**Finding the share of P replaced by As that gives Al3GaB2P6 (Cm) a chosen bulk modulus**

We look for the share of P replaced by As at which Al3GaB2P6 (Cm) has a bulk modulus of 82.1 GPa, within 0.8 GPa, using PET-OMat-S in UPET 0.3.1. We can run the calculations at 16.7, 66.7, 83.3 and 100 %, and at no other settings.

At 100 %, the first result is 78.9 GPa. An extreme setting was used first, and the result was too low. The remaining candidates all lie on one side of it. Next is 83.3 %, with a result of 81.7 GPa. That is close enough to the target of 82.1 GPa, and the search stops.